At what strain along [010] under uniaxial stress does the volume per atom of NiPt2RuGe4 (Pm) reach 15.619 Å³, within 0.008 Å³? Calculations with PET-OMat-S in UPET 0.3.1 answer this. The available settings are -4.5, -3, -1.5 and 0 %. No others can be computed.

At 0 %, the result is 15.736 Å³.

So far the result is too high. We know that stretching a crystal usually gives it more volume. That points to −1.5 %, which gives 15.675 Å³.

A straight line through the last two runs reaches the target near −2.9 %. The nearest available setting is −3 %, which gives 15.621 Å³.

This meets the target, 15.619 Å³, within the tolerance. The search took three runs.